There are 9 titanium vacancies to choose from. The target is a defect formation energy of 3.077 eV, with a tolerance of 0.200 eV. The candidates are calculated one after another with PBE+D3(BJ) in the unnamed code.

The next table shows one value per candidate. It is the outward shift of the neighbours, taken from earlier calculations.

| candidate | crystal structure | defect | mean outward shift of neighbours (Å) |
|---|---|---|---|
| TiCl3 | R-3 | Ti vacancy, cell of 31 atoms | 0.05 |
| TiSnTe4 | P2/m | Ti vacancy, cell of 23 atoms | 0.04 |
| TiS3 | P2_1/m | Ti vacancy, cell of 31 atoms | 0.01 |
| TiPtSe4 | P-3m1 | Ti vacancy, cell of 35 atoms | -0.06 |
| TiSnS4 | P-3m1 | Ti vacancy, cell of 23 atoms | 0.05 |
| TiNbS4 | P-6m2 | Ti vacancy, cell of 23 atoms | -0.38 |
| TiSn3Se4S4 | P3m1 | Ti vacancy, cell of 47 atoms | 0.27 |
| ZrTiS4 | P-3m1 | Ti vacancy, cell of 23 atoms | -0.02 |
| TiSe2 | CdI2 type | Ti vacancy, cell of 26 atoms | 0.00 |

We use a trend to guide the search. For titanium vacancies, earlier results link a larger outward shift of the neighbours to a lower defect formation energy in most cases.

The first crystal to be calculated is the Ti vacancy in ZrTiS4. It gives 7.573 eV.

This result is too high. So the next candidate should have a larger outward shift of the neighbours. I chose the Ti vacancy in TiCl3, with an outward shift of the neighbours of 0.05 Å. It gives 2.657 eV.

From the last two results, a straight line points to an outward shift of the neighbours near 0.04 Å. Among those left, the Ti vacancy in TiSnTe4 has the closest value, 0.04 Å. The calculation gives 3.060 eV.

This crystal meets the target. No further candidates need to be checked.